## The density of MoTe2 (P6_3/mmc) as a function of biaxial strain in the (0001) plane: locating a target value

At what biaxial strain in the (0001) plane does the density of MoTe2 (P6_3/mmc) reach 7.52 g/cm³, to within 0.02 g/cm³? We answer this with LDA calculations in CP2K. Since calculations could be done at 0, +1.5, +3 and +4.5 % only, the question must be answered among these values.

At 0 %, the starting point, the result is 7.84 g/cm³.

Because stretching a crystal usually lowers its density and the current value is too high, the search moves to +1.5 %. The result there is 7.68 g/cm³.

Drawing a straight line through the last two results, we expect the target near +3.0 %. We therefore run at +3 %, the closest available setting, and obtain 7.52 g/cm³.

This lies within the tolerance, so 7.52 g/cm³ counts as reached after three runs in total.